For SnPbSe2 (R-3m), the thickness of a film with (11-20) faces is sought at which the electron affinity equals 3.745 eV, within 0.020 eV. Calculations with r2SCAN, carried out in VASP, provide the answer. Calculations can be performed only at the following settings: 4.3, 8.7, 13 and 17.3 Å.

The search begins at 4.3 Å, where the value obtained is 3.311 eV. A value that is too low at the extreme setting used first confines the search to one side. Accordingly, the next run is made at 8.7 Å and gives 3.522 eV. Proceeding further in the same direction, the next run is made at 13 Å. It gives 3.655 eV. Since the last result approached the target without reaching it, the setting is moved further on, to 17.3 Å, yielding 3.738 eV. The deviation from the target is within the tolerance, and the search ends here.